Which of 13 crystals of three elements has an effective hole mass of 0.374 mₑ, within 0.080 mₑ? The effective hole mass is calculated with PBEsol in SIESTA 5.4.2, one candidate at a time. Before these calculations, all structures had been relaxed with r2SCAN. The table lists the minimum direct gap for each candidate, taken from earlier calculations.

```
candidate  structure  minimum direct gap (eV)
ScGa3C3     P6_3/mmc                      1.5
ScIn3C3     P6_3/mmc                      0.5
Cd8Te7Se        Pmm2                      0.5
CrMoO6          Amm2                      2.1
B3AsP2         I-4m2                      1.0
Zn4HgTe5         R3m                      0.5
BiSbO3           R-3                      2.4
Si4Ge5Sn         I-4                      1.2
LiTaO3          Pnma                      2.6
Hf3Si3N8        Imm2                      2.0
ScNbO4          Cmmm                      2.1
CdSn2O3         C2/m                      1.6
Zr3HfS8        P-4m2                      0.7
```

Among crystals of three elements, earlier results link a larger minimum direct gap to a larger effective hole mass in most cases. The search uses this. The first run, on CdSn2O3, yields 1.302 mₑ. This is too high, so the next candidate has a smaller minimum direct gap: Zr3HfS8, at 0.7 eV. It gives 0.357 mₑ. After two runs, Zr3HfS8 gives 0.357 mₑ, meeting the target.